**Finding the share of N replaced by As at which ScAlIn4N6 (P3m1) reaches a target elastic constant C13**

This section seeks the share of N replaced by As that brings the elastic constant C13 of ScAlIn4N6 (P3m1) to 41 GPa, within 2 GPa. The calculations are done with PET-MAD-S 1.6 in UPET 0.3.1. Within this work, runs are possible at 33.3, 66.7, 83.3 and 100 % and at no other settings.

First, 83.3 % is tried, giving 46 GPa. Since the value is too high and one run alone cannot show the direction, a second run follows at 33.3 %, giving 78 GPa. Moving away from the target means the other side must be tried, so a run is made at 100 %, which yields 38 GPa. Between the neighbouring settings 83.3 % and 100 %, the results bracket the target of 41 GPa without either falling inside the tolerance. The search therefore finds no suitable setting. Closest is 100 %, which gives 38 GPa, and a straight line between the two results meets the target at about 94 %.